For YPtSb (half-Heusler), the pressure is varied until the mean nearest-neighbour distance comes to 2.817 Å within 0.001 Å. Runs use Quantum ESPRESSO with PBEsol. Each run must use one of the following settings: 0, 0.5, 1, 1.5 and 2 GPa.

A first run at 0 GPa yields 2.825 Å. With the value too high, the search moves toward 1 GPa because pressure usually brings the atoms closer together. That run gives 2.817 Å. That is close enough to 2.817 Å, and no further runs are made.